## Which of the crystals of space group Amm2 has the wanted maximum zone-centre phonon frequency without LO shift

Our target is a maximum zone-centre phonon frequency without LO shift of 255.10 cm⁻¹, with a tolerance of 20.00 cm⁻¹, somewhere among 10 crystals of space group Amm2. We calculate the candidates one by one with PBE in VASP. The following table gives the mean nearest-neighbour distance for each candidate, as obtained in earlier calculations.

\begin{tabular}{lr}
\hline
candidate & mean nearest-neighbour distance (Å) \\
\hline
TiGeO3 & 1.8602 \\
BaCaZr2O6 & 2.1674 \\
CoNiB2 & 1.9437 \\
KLiAu2S2 & 2.5115 \\
BaSrTi2O6 & 2.0743 \\
MgCd2HgSe4 & 2.6483 \\
ZrGeO3 & 1.9580 \\
Ga4AsP3 & 2.3949 \\
Al4As3P & 2.4361 \\
Ba2HfTiO6 & 2.1435 \\
\hline
\end{tabular}

In earlier results for crystals of space group Amm2, the maximum zone-centre phonon frequency without LO shift has mostly been lower where the mean nearest-neighbour distance is larger, so the mean nearest-neighbour distance serves as a guide for picking candidates.

1. The first candidate is Al4As3P, and its maximum zone-centre phonon frequency without LO shift comes out as 389.82 cm⁻¹.
2. The target lies below this result, so the search continues with MgCd2HgSe4, which has a larger mean nearest-neighbour distance of 2.6483 Å. It yields 262.94 cm⁻¹.

This is the crystal the search was looking for.